Share of O replaced by S as a control parameter for the lattice parameter b of LiNbO2 (P6_3/mmc)

We want to find the share of O replaced by S at which LiNbO2 (P6_3/mmc) has a lattice parameter b of 5.777 Å, to within 0.030 Å. The calculations are done with PBEsol in VASP 6.6.1. No settings other than 0, 12.5, 50, 87.5 and 100 % can be used for a run.

At 0 %, the first calculation gives 5.008 Å. Because the opening run was made at an extreme setting and already gave a value that is too low, the search can only move in one direction. We continue with 12.5 %, which yields 5.090 Å. Since the last step moved toward the target but fell short, we continue in the same direction to 50 %, which yields 5.356 Å.

Right direction, not far enough. A run at 87.5 % gives 5.678 Å. The last two runs, joined by a straight line, point to roughly 99 %. At 100 %, the nearest setting available, the result is 5.765 Å. This lies within the tolerance around the target of 5.777 Å, so the search ends after five runs.